The task is to find the strain along [001] under uniaxial stress at which the minimum direct gap of Al2SiO5 (P-1) reaches 6.54 eV, within 0.02 eV. r2SCAN calculations in VASP 6.6.1 provide the answer. The setup permits calculations at -3, -1.5, 0, +1.5 and +3 % and at no other settings.

The search begins at 0 %, which gives 6.75 eV. With the value too high and only one run done, we test +3 % to find the direction. It returns 6.53 eV. The result lies within the tolerance, which ends the search after two runs. Interpolating between the runs, exactly 6.54 eV would occur at about +2.86 %.